I look for a volume per atom of 24.1 Å³, within 0.7 Å³, among 8 crystals that contain potassium. Each candidate is calculated separately with WC in ABINIT 10.8.3.

Known mean atomic mass for all candidates:

| candidate | mean atomic mass (u) |
|---|---|
| KMgF3 (cubic perovskite) | 24 |
| KBr (rock salt) | 60 |
| KO (P4_2/mnm) | 28 |
| KLiS (P4/nmm) | 26 |
| KLiSe (P4/nmm) | 42 |
| K2Te (antifluorite) | 69 |
| KF (rock salt) | 29 |
| KLiTe (P4/nmm) | 58 |

Previous results for crystals that contain potassium link mean atomic mass and volume per atom. Those with a higher mean atomic mass mostly have a larger volume per atom, and I choose on that basis.

First candidate: KLiTe. Result: 29.4 Å³. The result is above the target, so the next pick has a lower mean atomic mass. That is KLiSe, with 42 u, and it gives 24.0 Å³. This crystal meets the target. Done after two runs.